A hunt through crystals that contain cadmium for a target transverse speed of sound

Among 11 crystals that contain cadmium, we calculate the transverse speed of sound of one candidate at a time with optB88-vdW in SIESTA, looking for one within 0.1 km/s of 3.1 km/s.

Earlier calculations already give the mean nearest-neighbour distance of each candidate, as listed below.

<table>
<tr><th>candidate</th><th>structure</th><th>mean nearest-neighbour distance (Å)</th></tr>
<tr><td>CdTe</td><td>wurtzite</td><td>2.8706</td></tr>
<tr><td>CdS</td><td>wurtzite</td><td>2.5656</td></tr>
<tr><td>CdF2</td><td>fluorite</td><td>2.3643</td></tr>
<tr><td>CdS</td><td>rock salt</td><td>2.7536</td></tr>
<tr><td>Cd3HgSeS3</td><td>P3m1</td><td>2.5904</td></tr>
<tr><td>CaCdPF</td><td>P4/nmm</td><td>2.5557</td></tr>
<tr><td>Cd2SnPbP4</td><td>I-4</td><td>2.5974</td></tr>
<tr><td>Zn3CdO4</td><td>Pm-3m</td><td>2.2226</td></tr>
<tr><td>ZnCdO2</td><td>P4/mmm</td><td>2.2699</td></tr>
<tr><td>CdPbP2</td><td>I-42d</td><td>2.6223</td></tr>
<tr><td>ZnCd3O4</td><td>Pm-3m</td><td>2.3256</td></tr>
</table>

Past results for crystals that contain cadmium point the way, since a larger mean nearest-neighbour distance in these crystals has mostly come with a lower transverse speed of sound.

1. Cd3HgSeS3 goes first, and its transverse speed of sound comes out at 1.6 km/s.
2. That falls short of the target, which points to a smaller mean nearest-neighbour distance. The choice is Zn3CdO4, with a mean nearest-neighbour distance of 2.2226 Å, and it comes out at 3.1 km/s.

This is the crystal we were looking for.